Control of strain normal to the plane in Fe3CoNiPt (P4mm) by biaxial strain in the (001) plane

Using VASP at the PBEsol level, we search for the biaxial strain in the (001) plane at which Fe3CoNiPt (P4mm) attains a strain normal to the plane of -1.38 %, to within 0.10 %. No settings other than -1, -0.5, +0.5 and +1 % were included in the calculations.

A first run is performed at -0.5 % and gives 0.72 %. The present value is too high. Because a crystal that is stretched in a plane usually gets thinner across it, the appropriate next setting is +1 %, and this yields -1.39 %. The target is reproduced within the tolerance, and the search terminates at this point.